Which biaxial strain in its plane brings the minimum direct gap of GeP (single layer) to 1.750 eV within 0.010 eV? LDA runs in GPAW 26.7.0 decide it. Geometries come from an earlier relaxation with r2SCAN. Runs are possible only at -1, -0.5, 0, +0.5 and +1 %.

Start at −1 %, giving 1.900 eV. With the first run at an end of the range and its value too high, only one direction is left. Running −0.5 % gives 1.875 eV. The step went the right way but not far enough. 0 % gives 1.836 eV.

The last two points, joined by a straight line, give about +1.10 %. Closest available is +1 %, giving 1.730 eV. Between 0 % and +1 % the target is crossed. Next +0.5 %, giving 1.786 eV. +0.5 % and +1 % are neighbouring settings, and the target of 1.750 eV falls between their results, yet neither result is within tolerance. The search ends without a match. The closest result is 1.730 eV, for +1 %. Linear interpolation puts the target at about +0.82 %.